To find the biaxial strain in its plane giving HfTe2 (single layer) a film height of 3.50 Å (tolerance 0.01 Å), a series of PBE calculations was carried out in VASP 6.6.1. Calculations are available only at 0, +1, +2 and +3 %.

A first run at 0 % yields 3.53 Å. With the first result too high at an end of the range, only one side of the settings was left to try. Setting +1 % came next and yielded 3.50 Å. This meets the target within the tolerance, so the search is complete after two runs.